# A screen of crystals of space group P-3m1 that contain silicon for a target maximum zone-centre phonon frequency without LO shift

The search covers 8 crystals of space group P-3m1 that contain silicon. Its aim is a maximum zone-centre phonon frequency without LO shift of 318 cm⁻¹, within 10 cm⁻¹. Each step is one calculation with SevenNet-l3i5 in SevenNet. The mean nearest-neighbour distance of every candidate is known from earlier calculations. It is listed below.

```
candidate    mean nearest-neighbour distance (Å)
Ta3Mo3Si2C4                               2.2491
Ir2Si3                                    2.4405
FeCo2Si6                                  2.3112
Hf3Mo3Si2C4                               2.2817
CdCu2SiO4                                 1.9141
Co2IrSi6                                  2.3055
Ti3Mo3Si2C4                               2.2150
Zr3Mo3Si2C4                               2.2868
```

This search draws on earlier results for crystals of space group P-3m1 that contain silicon. In those, the maximum zone-centre phonon frequency without LO shift was mostly lower when the mean nearest-neighbour distance was larger. The next candidate is chosen accordingly.

1. The calculation for Ta3Mo3Si2C4 comes first. Its maximum zone-centre phonon frequency without LO shift is 567 cm⁻¹.
2. The target is lower. Hence FeCo2Si6 is tried, whose mean nearest-neighbour distance is larger at 2.3112 Å. Its value is 385 cm⁻¹.
3. The value is too high. The search moves to a larger mean nearest-neighbour distance. For Ir2Si3, with 2.4405 Å, the result is 325 cm⁻¹.

This is the crystal sought. The search stops after three runs.